## Searching crystals that contain zinc for a target formation energy

Among 14 crystals that contain zinc, we seek one with a formation energy of −2.158 eV/atom, allowing a deviation of 0.080 eV/atom. Each candidate is calculated separately with SevenNet-l3i5+D3(BJ), using SevenNet 0.13.0.

Values of the volume per atom for all candidates, taken from earlier calculations, appear in the following table.

```
candidate,volume per atom (Å³)
MgZn4O5 (R3m),12.09
Mg3ZnSi2Ge2O12 (P1),10.68
ZnO (P4_2/mnm),12.71
ZnSnSe2 (R3m),26.80
Mg7ZnTeSeS6 (Cm),23.46
Zn2PCl (P3m1),22.53
ZnSnO2 (I4mm),16.37
MgZn3Te4 (Cm),29.59
ZnAl2SnO6 (P-3m1),11.17
ZnCdSe2 (P-4m2),25.59
ZnAlTlO4 (R3m),12.03
MgZnSn2O6 (Pmc2_1),11.21
Na2HfZnO4 (C2/m),11.56
MgZn3S4 (Pm),20.20
```

Since earlier results for crystals that contain zinc show that those with a larger volume per atom mostly also have a higher formation energy, the volume per atom served as a guide in choosing the next candidate.

A first calculation, for MgZn3Te4, returns −0.486 eV/atom. The result is too high. A crystal with a smaller volume per atom is chosen next, namely ZnO, with 12.71 Å³, and the calculation gives −1.414 eV/atom. To bring the value down, the search turns to Mg3ZnSi2Ge2O12, which has a smaller volume per atom of 10.68 Å³. Its result is −2.389 eV/atom. A linear estimate from the last two results suggests a volume per atom of about 11.16 Å³. Among the crystals not yet calculated, ZnAl2SnO6 is the closest, at 11.17 Å³, and its result is −2.170 eV/atom. This crystal is the one that was looked for, and the search stopped here.